Calculations with PBE+U in VASP are made for one candidate at a time, to find which of 15 crystals that contain erbium has a net spin moment per atom outside the frozen 4f shells of 0.213 μB within 0.040 μB. For each candidate, the volume per atom from earlier calculations is shown in the table.

| candidate | structure | volume per atom (Å³) |
|---|---|---|
| EuErPd8B2 | P6/mmm | 16.41 |
| BaErVO4 | P2_12_12_1 | 17.32 |
| BaErNi2O5 | P4/mmm | 12.70 |
| GdEr3SeS5 | P2_1/m | 23.55 |
| ErCoO3 | Pnma | 10.29 |
| ErMn3Ni4O12 | Im-3 | 9.96 |
| CaErMn2O5 | Pmc2_1 | 13.16 |
| TbErFe2O6 | P1 | 12.76 |
| Gd2ErAl9Pt2 | Immm | 18.98 |
| ErMnO3 | P6_3cm | 12.57 |
| ErTaCrO6 | C2 | 12.37 |
| LiErV3O8 | P3m1 | 11.39 |
| EuErLuO4 | Pnma | 14.29 |
| Gd2ErGa8Ni3 | Immm | 17.48 |
| Gd2ErFeSi3 | Cmcm | 19.99 |

It is known from earlier results for crystals that contain erbium that the net spin moment per atom outside the frozen 4f shells is mostly larger when the volume per atom is larger. The search is directed accordingly.

As the first candidate, EuErLuO4 is calculated, and its net spin moment per atom outside the frozen 4f shells comes out as 1.000 μB. This is too high, so a crystal with a smaller volume per atom is taken next: ErCoO3, with 10.29 Å³. It gives 0.000 μB. With a straight line through the last two results, the target is placed at a volume per atom of about 11.14 Å³. Of the candidates left, LiErV3O8 is nearest, at 11.39 Å³, and the result is 0.231 μB. With 0.231 μB, LiErV3O8 lies within the tolerance, and the search is completed after three runs.